# Crystals of two elements: a search by density

Our task is to find, among 14 crystals of two elements, a crystal whose density is 5.24 g/cm³, within 0.40 g/cm³. We use PBEsol in GPAW 26.7.0 and calculate one candidate after another.

Before we start, the table shows the known mean atomic mass of every candidate.

| candidate | structure | mean atomic mass (u) |
|---|---|---|
| PdBi2 | Pnnm | 175 |
| TiO2 | C2/m | 27 |
| PtPb2 | I4/mcm | 203 |
| Cu3Au | P-6m2 | 97 |
| Ag5As | R32 | 102 |
| Ti5Nb | Pmm2 | 55 |
| CuGe2 | I4/mcm | 70 |
| NbP | zinc blende | 62 |
| CaGe2 | CdI2 type | 62 |
| TiH2 | rutile | 17 |
| Si2Sn | antifluorite | 58 |
| PtTe2 | CdI2 type | 150 |
| Mn2S3 | R-3c | 41 |
| CuPt2 | I4/mcm | 151 |

Here is a helpful pattern from earlier results: among crystals of two elements, the mean atomic mass and the density mostly rise together. So we let the mean atomic mass guide our choice.

1. The first candidate is CuPt2, which gives 17.81 g/cm³.
2. Too high. So we look for a lower mean atomic mass and choose TiH2, at 17 u. Its result is 3.59 g/cm³.
3. With a straight line through the last two results, the target should be at a mean atomic mass of about 33 u. Nearest to that among the rest is TiO2, at 27 u, which gives 3.72 g/cm³.
4. We are below the target, which points to a higher mean atomic mass. The next candidate is Ti5Nb, with a mean atomic mass of 55 u, and it gives 5.51 g/cm³.

Ti5Nb meets the target with 5.51 g/cm³, after four runs.